### Which of the crystals that contain titanium has the wanted density of states near the Fermi level

Goal: a density of states near the Fermi level of 0.633 states/eV per atom, within 0.020 states/eV per atom, among 12 crystals that contain titanium. The density of states near the Fermi level comes from PBE calculations in Quantum ESPRESSO, one candidate at a time. Earlier calculations already give the volume per atom for every candidate. These values are collected in the following table.

| candidate | structure | volume per atom (Å³) |
|---|---|---|
| TiSi | I-4m2 | 15.99 |
| TiMo7 | P2/m | 15.75 |
| TiCrSe3 | R3c | 20.23 |
| Ti2NbCN2 | P-3m1 | 10.19 |
| LaLuTi2O6 | P4/mmm | 11.87 |
| HfTiSi4 | Amm2 | 15.40 |
| TiMo4 | I4/m | 15.74 |
| TiTaSi3Ge | C2 | 14.87 |
| TiTaSi4 | F222 | 14.43 |
| TiMoGe2 | P-6m2 | 16.13 |
| TiNiPt2Si4 | Pm | 14.80 |
| TiTaAl2 | Pmmm | 16.47 |

Earlier results for crystals that contain titanium show that those with a larger volume per atom mostly have a higher density of states near the Fermi level. This guides the choice of the next candidate. The first candidate is TiNiPt2Si4, and its density of states near the Fermi level comes out as 0.569 states/eV per atom. That is too low, so the next candidate should have a larger volume per atom: TiMo4, with 15.74 Å³. It gives 0.624 states/eV per atom. That matches the target of 0.633 states/eV per atom, and the search stops after two runs.